### Matching a target minimum direct gap within a set of crystals of three elements

We want to find which of 14 crystals of three elements has a minimum direct gap of 1.29 eV, within 0.10 eV. We calculate the minimum direct gap for one candidate at a time with SCAN in GPAW 26.7.0. The table below lists the mean nearest-neighbour distance for each candidate, taken from earlier calculations.

<table>
<tr><th>candidate</th><th>mean nearest-neighbour distance (Å)</th></tr>
<tr><td>GaAlP2 (P2/m)</td><td>2.301</td></tr>
<tr><td>YNbO4 (P-4m2)</td><td>2.079</td></tr>
<tr><td>CsPbI3 (cubic perovskite)</td><td>3.421</td></tr>
<tr><td>LaScO3 (P3m1)</td><td>2.188</td></tr>
<tr><td>ZrSi3Ge4 (P3m1)</td><td>2.429</td></tr>
<tr><td>CsSnBr3 (cubic perovskite)</td><td>3.156</td></tr>
<tr><td>VFeBi (half-Heusler)</td><td>2.535</td></tr>
<tr><td>LaAlO3 (cubic perovskite)</td><td>2.052</td></tr>
<tr><td>Mg2CdAs2 (P-3m1)</td><td>2.687</td></tr>
<tr><td>AlBN2 (P3m1)</td><td>1.639</td></tr>
<tr><td>Au2GeS3 (Cc)</td><td>2.259</td></tr>
<tr><td>BaHgO2 (R-3m)</td><td>2.149</td></tr>
<tr><td>HfPbO3 (cubic perovskite)</td><td>2.232</td></tr>
<tr><td>GaAlAs2 (R3m)</td><td>2.455</td></tr>
</table>

Earlier results show a trend for crystals of three elements. When their mean nearest-neighbour distance is larger, their minimum direct gap is mostly smaller, so I let this guide the choice. We start with HfPbO3, whose minimum direct gap comes out at 2.78 eV. Because the result is too high, we move to a larger mean nearest-neighbour distance and choose VFeBi (2.535 Å). Its result is 1.27 eV. The result falls within the tolerance, so this is the crystal the search is after.